Search over pressure for the minimum optical phonon frequency of YAl2 (cubic Laves)

This search looks for the pressure at which the minimum optical phonon frequency of YAl2 (cubic Laves) comes to 117.73 cm⁻¹, to within 0.40 cm⁻¹. MACE-MPA-0 calculations, run in MACE 0.3.16. We can compute at 0, 0.5, 1 and 2 GPa, and at no setting in between.

At 0 GPa the result is 113.87 cm⁻¹. Too low on the first run, which already used an extreme setting. The search can only continue on the opposite side. 1 GPa gives 117.88 cm⁻¹. The target is met within tolerance after two runs. No further runs.